Using PBE in Quantum ESPRESSO, we calculate the maximum zone-centre phonon frequency without LO shift of 11 crystals that contain tantalum in sequence until one reaches 400 cm⁻¹ within 30 cm⁻¹.

Each candidate's mean atomic mass, known in advance, is given in the table.

```
candidate	structure	mean atomic mass (u)
Ba2YTaO6	Fm-3m	64.1
LiTaO3	R3c	47.2
LaTaSi2O8	I-4m2	42.0
TaNbP2	Cm	84.0
YTaO4	P2/c	55.6
TiTa	Cmmm	114.4
Li2TaSbO6	R-3	41.3
TaAlO4	I-4m2	45.3
TaFeSb	half-Heusler	119.5
LuTaO4	I-4m2	70.0
TaCo3	Cu3Au type	89.4
```

Among crystals that contain tantalum, previous calculations indicate that those with a higher mean atomic mass tend to have a lower maximum zone-centre phonon frequency without LO shift. The search uses this trend.

The first candidate is LuTaO4, with a maximum zone-centre phonon frequency without LO shift of 685 cm⁻¹. The result exceeds the target. We turn to TaCo3, whose mean atomic mass is higher at 89.4 u, and obtain 261 cm⁻¹. Drawing a straight line through the last two results suggests a mean atomic mass near 83.0 u. The nearest remaining candidate is TaNbP2 (84.0 u), giving 415 cm⁻¹. With the target of 400 cm⁻¹ met, this crystal is the one sought, found after three runs.